At which biaxial strain in the (001) plane does the mean nearest-neighbour distance of SnC (zinc blende) come to 2.167 Å, within 0.002 Å? We answer this with PBEsol calculations in VASP. Runs are available at -1.5, 0, +1.5 and +3 % and at no other setting.

A first calculation at 0 % gives 2.180 Å. With the value too high, the study turns to the side that the physics favours, because stretching a crystal usually moves its atoms apart. It runs -1.5 % and obtains 2.168 Å. This falls inside the tolerance, and no further run is needed.